Calculations with PBEsol in Quantum ESPRESSO 7.5 are used to find the pressure at which Sr2CaWO6 (Fm-3m) has a lattice parameter a of 8.0661 Å, within 0.0070 Å. Runs are possible only at the following settings: 0, 2, 4, 6 and 8 GPa.

A first run is made at 0 GPa and gives 8.2190 Å. The value obtained so far is too high. Since pressure usually shortens the lattice parameters, 2 GPa was run next, and 8.1777 Å was obtained. A straight line through the last two runs reaches the target at about 7.4 GPa. The nearest available setting, 8 GPa, gives 8.0710 Å. The search is concluded after three runs. The setting 8 GPa gives 8.0710 Å, which meets the target of 8.0661 Å.